# A screen of crystals of space group P3m1 for a chosen longitudinal speed of sound

Which of 12 crystals of space group P3m1 has a longitudinal speed of sound of 4.758 km/s, within 0.100 km/s? To answer this, we run PET-MAD-S 1.6 calculations in UPET 0.3.1, one candidate at a time.

The table below lists the known mean atomic mass of each candidate.

```
candidate  mean atomic mass (u)
Y3Al2InN6                 43.30
CdHg2Te3                 149.40
Cd2HgTe3                 134.70
AlInP2                    50.94
Ru3SiGe4                  77.73
K2Ge2SbP                  62.70
GaInP2                    61.62
Ta2NbSiC4                 66.37
BeCd3SeS3                 65.17
Zn2TeSe                   84.33
Mg4TeS3                   40.12
TaVGe                    101.51
```

Earlier results show a trend for crystals of space group P3m1. When their mean atomic mass is higher, their longitudinal speed of sound is mostly lower, so I let this guide the choice.

For the first candidate, Y3Al2InN6, we obtain 6.447 km/s.

Since the last value is too high, the next candidate is TaVGe, with a higher mean atomic mass of 101.51 u. We obtain 4.696 km/s.

This matches 4.758 km/s within the tolerance, so the search ends here after two runs.